Screening crystals that contain manganese by Debye temperature

The question is which of these 11 crystals that contain manganese has a Debye temperature of 451 K, within 10 K. The Debye temperature is calculated with PBEsol in VASP, one candidate at a time.

Earlier calculations give the mean nearest-neighbour distance for every candidate, listed below.

```
candidate	structure	mean nearest-neighbour distance (Å)
Ba2MnTeO6	Fm-3m	2.17
MnGa2O4	spinel	2.01
Mn3N	P-6m2	2.05
MnCoNiPd	Pmm2	2.46
MnAlFe2	Heusler	2.43
MnCoIrSi	F-43m	2.51
MnNiAs2O6	R3m	1.87
MnZnC2O6	R-3	1.46
TiMnRh2	Heusler	2.62
MnFeCo	I4mm	2.41
MnS	rock salt	2.48
```

Among crystals that contain manganese, a larger mean nearest-neighbour distance has mostly gone with a lower Debye temperature in earlier results, so the next candidate is chosen accordingly.

Starting with Ba2MnTeO6, the calculated Debye temperature is 334 K.

That is too low, so the next pick has a smaller mean nearest-neighbour distance: MnNiAs2O6, with 1.87 Å. It gives 453 K.

The value is acceptably close to 451 K, which makes this crystal the answer.